Calculations with UPET at the PET-MAD-S 1.6 level are used to find the pressure at which Cd5HgTe6 (C2/m) has a density of 8.010 g/cm³ ± 0.040 g/cm³. The data set contains runs at 0, 1, 2, 3 and 4 GPa and at no other settings.

A first calculation at 0 GPa gives 7.148 g/cm³.

Value so far: too low. Physically, pressure raises the density. The search therefore moves to 1 GPa, with the result 7.425 g/cm³.

A linear estimate based on the last two runs gives 3.1 GPa. The closest available setting is 3 GPa. It yields 7.886 g/cm³.

Fitting a straight line to the last two results puts the target near 3.5 GPa. The run at 4 GPa, the closest available setting, gives 8.009 g/cm³.

That lies within the tolerance, so no further runs are made.